Effective electron mass of crystals of four elements: search for a target value

Among 11 crystals of four elements, one with an effective electron mass of 0.217 mₑ, within 0.050 mₑ, was sought. Each candidate was calculated in turn with r2SCAN in VASP.

For each candidate the band gap was known from earlier calculations, as listed in the following table.

| candidate | structure | band gap (eV) |
|---|---|---|
| Ca2HgC3N6 | C2/m | 1.9 |
| CdPbSeS | Pmm2 | 1.2 |
| Mg4HfTiS8 | P222_1 | 1.4 |
| AlIn2SbAs2 | I-4m2 | 0.5 |
| Mg2Zn3TeS4 | R3m | 0.7 |
| ZrHf2TiO8 | P2 | 3.5 |
| Ca2ZrSnO6 | Pm | 3.4 |
| AlGa2In2Sb5 | C222_1 | 0.4 |
| HfTiSn2O8 | Imm2 | 2.5 |
| CsCdBrCl2 | P4/mmm | 2.0 |
| LaMgScO4 | I4mm | 3.2 |

The choice was guided by earlier results for crystals of four elements, in which a larger band gap mostly went with a larger effective electron mass.

The first candidate was Mg4HfTiS8, with an effective electron mass of 1.311 mₑ.

This was too high, so a crystal with a smaller band gap came next: AlGa2In2Sb5, whose band gap was 0.4 eV. It gave 0.028 mₑ.

Drawing a straight line through the last two results gave a band gap of about 0.5 eV. AlIn2SbAs2, at 0.5 eV, was closest among those left and gave 0.043 mₑ.

The value was below the target. A larger band gap was needed, and Mg2Zn3TeS4, at 0.7 eV, gave 0.209 mₑ.

This one fell within the tolerance and was taken as the result of the search for 0.217 mₑ.